The goal is the pressure that brings the lattice parameter a of YTaO4 (P-4m2) to 3.542 Å, with a tolerance of 0.001 Å. The runs use PBEsol in VASP. Our setup supports runs at 0, 1.5, 3 and 4.5 GPa only.

Starting at 0 GPa, the calculation gives 3.556 Å.

The value so far is too high. Since pressure usually shortens the lattice parameters, the search moves to 3 GPa, which gives 3.542 Å. After two runs, the setting 3 GPa gives 3.542 Å and so meets the target.